# Finding the thickness of a film with (11-20) faces at which Hg2SeS (P3m1) reaches a wanted electron affinity

At which thickness of a film with (11-20) faces does the electron affinity of Hg2SeS (P3m1) reach 4.023 eV, within 0.040 eV? We answer this with r2SCAN calculations in the unnamed code. Runs can be performed at 4.2, 6.4, 8.5 and 10.6 Å, but not at any intermediate setting.

The first calculation, at 6.4 Å, yields 4.528 eV.

The value is above the target. A second run at 10.6 Å is needed to find the direction, and gives 4.917 eV.

The result went the wrong way, so the next run is at 4.2 Å. It gives 4.051 eV.

This lies within the tolerance, which completes the search.